## Screening crystals that contain phosphorus for a target Young's modulus

Using tblite with GFN1-xTB, the Young's modulus is calculated for one of 16 crystals that contain phosphorus after another, until one comes within 10.0 GPa of 409.4 GPa. From earlier calculations, the candidates have the following values of mean nearest-neighbour distance.

| candidate | mean nearest-neighbour distance (Å) |
|---|---|
| Al2GaAs2P (I-4m2) | 2.42 |
| AlGaInP3 (Imm2) | 2.44 |
| Al2Ga2SbP3 (Amm2) | 2.42 |
| Al5As3P2 (Imm2) | 2.38 |
| Al2InP3 (I-4m2) | 2.44 |
| B4PN3 (Cm) | 1.64 |
| Al7AsP6 (R3m) | 2.40 |
| Ga2InP3 (Imm2) | 2.44 |
| Al6AsP5 (Pmm2) | 2.39 |
| AlP (R-3m) | 2.40 |
| B4P3N (Pm-3m) | 2.11 |
| B2PN (Ima2) | 1.71 |
| B4P3N (Cm) | 1.80 |
| GaInP2 (R3m) | 2.45 |
| Ga3InSbP3 (R3m) | 2.47 |
| AlGa2In2P5 (Cm) | 2.43 |

In earlier results for crystals that contain phosphorus, the ones with a larger mean nearest-neighbour distance mostly had a lower Young's modulus. This serves as a guide for the search.

The search starts with GaInP2, which gives 84.6 GPa. That is below the target. Next comes B4P3N (Cm), with a smaller mean nearest-neighbour distance of 1.80 Å, and it gives 333.0 GPa. That is too low, so the next candidate has a smaller mean nearest-neighbour distance: B4PN3, with 1.64 Å. It gives 552.3 GPa. A linear estimate based on the last two results gives a mean nearest-neighbour distance of about 1.74 Å. Since B2PN is nearest among those left, at 1.71 Å, it is calculated next and gives 414.7 GPa. So this is the crystal in question, and the search stops after four runs.